# Finding the biaxial strain in the (001) plane that gives Ba2ZrTiO6 (Amm2) the wanted band gap

I want to know at which biaxial strain in the (001) plane the band gap of Ba2ZrTiO6 (Amm2) comes to 5.232 eV, within 0.010 eV. To find out, I run GLLB-SC calculations in GPAW 26.7.0. The geometries were fixed in advance by a relaxation with PBEsol, and these calculations used them as they were. For this question, I am limited to -3, -1.5, 0, +1.5 and +3 %.

A run at 0 % comes first, and it yields 5.108 eV.

Since the result lies below the target and one run says nothing about the direction, I add a run at +1.5 %, which gives 5.021 eV.

If I draw a straight line through the last two results, it meets the target near -2.1 %. I run the closest available setting, -1.5 %, and obtain 5.207 eV.

The direction was right and the step too small. At -3 %, further on, the value is 5.236 eV.

That is close enough to the target of 5.232 eV, and I stop after four runs.

For reference, here are all the runs from this section, in the order I carried them out.

\begin{tabular}{lr}
\hline
strain (\%) & band gap (eV) \\
\hline
0 & 5.108 \\
1.5 & 5.021 \\
-1.5 & 5.207 \\
-3 & 5.236 \\
\hline
\end{tabular}